The question is which strain along the line at right angles to a shortest lattice vector under uniaxial stress brings the band gap of InS (single layer) to 1.58 eV, within 0.03 eV. Each run uses LDA in PySCF 2.15.1. Structural relaxation used a different method, PBEsol. Available settings for runs: 0, +0.8, +1.6 and +3.2 %, and none in between.

The search starts at 0 % and gets 1.75 eV. The first run used the extreme setting and gave a value that is too high, so only settings on one side remain. The next is +0.8 %, which gives 1.70 eV.

A linear estimate from the last two runs puts the target near +2.72 %. The closest setting, +3.2 %, yields 1.51 eV. The last two runs, joined by a straight line, point to about +2.32 %. +1.6 % is the closest available and gives 1.64 eV. The search ends without a match. The target of 1.58 eV falls between the results for +1.6 % and +3.2 %, both outside tolerance. +1.6 % comes closest with 1.64 eV, and linear interpolation puts the target at about +2.34 %.

Run log, in the order the calculations were made:

| strain (%) | band gap (eV) |
|---|---|
| 0 | 1.75 |
| 0.8 | 1.70 |
| 3.2 | 1.51 |
| 1.6 | 1.64 |